Which of the crystals of space group R3m has the elastic constant C44 we want

Here we have 12 crystals of space group R3m, and we want the one whose elastic constant C44 is 132 GPa, give or take 5 GPa. The elastic constant C44 of each candidate gets calculated with PET-MAD-S 1.6 in UPET, one after the other.

From earlier calculations we already know the volume per atom of each candidate:

| candidate | volume per atom (Å³) |
|---|---|
| AlAuN2 | 12.460 |
| ZrSi3GeSnN8 | 10.249 |
| HfTi3As3C | 15.813 |
| In5SbAsP3 | 27.919 |
| Zn2Pb2As3P | 25.966 |
| ZrTaNb2N4 | 11.162 |
| Al5SbAsP3 | 22.619 |
| TiAlCN | 9.304 |
| Ga3InSb2P2 | 25.883 |
| MgSnAsP | 26.486 |
| Ga5SbAsP3 | 22.328 |
| Zr4Te3SeS4 | 27.865 |

We can lean on earlier results here. For crystals of space group R3m, a larger volume per atom mostly comes with a lower elastic constant C44. Starting with In5SbAsP3, we get an elastic constant C44 of 23 GPa. Below the target. Next is AlAuN2, whose volume per atom is smaller at 12.460 Å³, giving 31 GPa. The result lies below the target. The next candidate therefore has a smaller volume per atom, namely ZrSi3GeSnN8 at 10.249 Å³, and gives 131 GPa. So the search ends at ZrSi3GeSnN8, with 131 GPa, after three runs.